For 8 films with (110) faces that contain oxygen, the question is which one has an ionisation energy of 7.2 eV within 0.1 eV. Runs use LDA with Quantum ESPRESSO, one crystal at a time. Known band gap of the candidates, from earlier calculations:

\begin{tabular}{lrrr}
\hline
candidate & crystal structure & film & band gap (eV) \\
\hline
SiO2(110) & rutile & 8.8 Å & 3.65 \\
HfO2(110) & rutile & 10.1 Å & 2.80 \\
MgO(110) & – & 8 Å, Mg at the surface & 2.86 \\
TiO2(110) & C2/m & 10.6 Å & 2.82 \\
Cu3AgO2(110) & Cmce & 8.7 Å & 0.26 \\
CdO(110) & – & 14 Å, Cd at the surface & 0.25 \\
Si4SO7(110) & – & 12 Å, S at the surface & 2.96 \\
ZrSiO4(110) & I4\_1/amd & 4.6 Å & 3.94 \\
\hline
\end{tabular}

Among films with (110) faces that contain oxygen, a larger band gap has mostly gone with a higher ionisation energy in earlier results. The choice of the next candidate relies on this, within films with (110) faces that contain oxygen only.

First candidate: SiO2(110), giving 8.0 eV.

Above target, so a smaller band gap is needed. HfO2(110), at 2.80 eV, gives 7.2 eV.

This crystal is the one that was looked for. No further candidates are checked.